Calculations with HSE06@PBE in GPAW are used to find which of 10 crystals of three elements has a minimum direct gap of 3.96 eV. Candidates are taken one by one, and a deviation of up to 0.10 eV is accepted. Relaxation of the structures was done earlier, using rev-vdW-DF2.

The candidates and their known mean atomic masses are as follows.

| candidate | structure | mean atomic mass (u) |
|---|---|---|
| HgPbSe2 | R3m | 141.4 |
| AlGaO3 | R3m | 28.9 |
| Ca2SO | P-4m2 | 32.1 |
| In2SeS | P-6m2 | 85.2 |
| In2IBr | Amm2 | 109.1 |
| In3B5N8 | Pmm2 | 31.9 |
| Sb2Te2Se | R3m | 115.5 |
| WMoO6 | P2_1/m | 47.0 |
| GePbO2 | Pc | 78.0 |
| HfSnO3 | R-3 | 69.0 |

The search relies on a trend seen in earlier results for crystals of three elements. Those with a higher mean atomic mass mostly have a smaller minimum direct gap.

The search starts with In2IBr, which gives 1.64 eV. The value lies below the target, so the next candidate needs a lower mean atomic mass. WMoO6, with 47.0 u, gives 3.53 eV. A straight line through the last two results puts the target at a mean atomic mass of about 32.9 u. Of the remaining candidates, Ca2SO comes nearest, with 32.1 u, and gives 3.98 eV. This crystal is the one that was looked for, and the search ends after three runs.